Selection among crystals that contain oxygen by density

To identify which of 12 crystals that contain oxygen has a density of 6.84 g/cm³ within 0.09 g/cm³, we compute the density of individual candidates sequentially with PBEsol in VASP. The mean atomic mass of each candidate, already known, is listed below.

```
candidate             mean atomic mass (u)
GaPb2BiO6 (P4/mmm)                      79
SrZrAl2O6 (P4/mmm)                      33
VTeO (Cmmm)                             65
BaO2 (Cmcm)                             56
CdSnSeO2 (P4/mmm)                       68
LaFeO3 (Imma)                           49
GeSnO2 (P2_1/m)                         56
La2GePbO6 (P4/mmm)                      65
Cu7AgO4 (P2/m)                          51
Sr2ZnTeO6 (I4/m)                        46
Ba2SrCaTi4O12 (I4mm)                    39
RbLiTaNbO6 (R3m)                        46
```

Among crystals that contain oxygen, previous calculations indicate that a higher mean atomic mass generally accompanies a higher density, and the selection is made accordingly.

The search starts with SrZrAl2O6, which gives 5.47 g/cm³. With the result too low, RbLiTaNbO6 is selected for its higher mean atomic mass (46 u). Its calculated value is 5.99 g/cm³. Drawing a straight line through the last two points, the target corresponds to a mean atomic mass near 67 u. Of those left, CdSnSeO2 is closest at 68 u, and its result is 6.47 g/cm³. The value lies below the target. The next candidate, GaPb2BiO6, has a higher mean atomic mass of 79 u and gives 9.72 g/cm³. Based on the results obtained so far and the rule guiding the search, the desired crystal would be expected to have a mean atomic mass between 68 u and 79 u. None of the remaining candidates falls within this interval, so the search concludes without a match after four runs. The closest result was that of CdSnSeO2, at 6.47 g/cm³.